Among 10 crystals that contain mercury, the aim is one with a transverse speed of sound of 1.854 km/s, within 0.030 km/s. Candidates are calculated one after another with AM05 in SIESTA 5.4.2.

Below is the volume per atom of each candidate, taken from earlier calculations.

```
candidate   structure  volume per atom (Å³)
Hg3PbS4         P-43m                27.464
NaLiHgTe2       P-4m2                30.098
SrHg        CsCl type                29.002
TiHgN2           P3m1                14.147
MgHgS2            R3m                24.521
Mg3HgSe2S2       Cmm2                25.358
Zn2HgS3          P3m1                21.822
K4HgAsP           R3m                36.629
Zn2CdHgS4          Cm                22.517
Hg3SeS2          Imm2                26.316
```

The choice of candidates rests on earlier results for crystals that contain mercury: those with a larger volume per atom mostly have a lower transverse speed of sound.

Zn2HgS3 comes first. The calculation gives 2.184 km/s. Above the target. SrHg has a larger volume per atom, 29.002 Å³, and gives 1.605 km/s. A straight line through the last two results puts the target at a volume per atom of about 25.914 Å³. Of those left, Hg3SeS2 comes nearest (26.316 Å³), and it gives 1.569 km/s. Against the rule of thumb, Hg3SeS2 moved the value away from the target. The volume per atom evidently does not decide alone. I continued from there. Since the value is too low, the next choice is Zn2CdHgS4, whose volume per atom is smaller at 22.517 Å³. The result is 2.041 km/s. The last two results give a linear estimate of about 24.022 Å³ for the volume per atom. Among the remaining candidates, MgHgS2 is nearest at 24.521 Å³. It gives 1.851 km/s. This is the crystal in question. The search is finished after five runs.